GaAlP2 (Pm) and share of Al replaced by In: a step-by-step search for a wanted formation energy

Here we search for the share of Al replaced by In that brings the formation energy of GaAlP2 (Pm) to -0.32 eV/atom, to within 0.01 eV/atom. Each trial is a calculation with PBEsol in SIESTA. Only 0, 25, 50, 75 and 100 % are available as settings for the runs, and any answer must be chosen from among them.

To get started, we calculate at 25 % and obtain -0.42 eV/atom. This is too low, but from a single run we cannot yet tell which way to go, so we make a second run at 0 %. It gives -0.48 eV/atom. From a linear estimate based on the latest two runs, the target should be reached at about 67 %. We choose 75 % as the nearest setting and obtain -0.32 eV/atom. That result is close enough to the target, -0.32 eV/atom, and the search ends after three runs.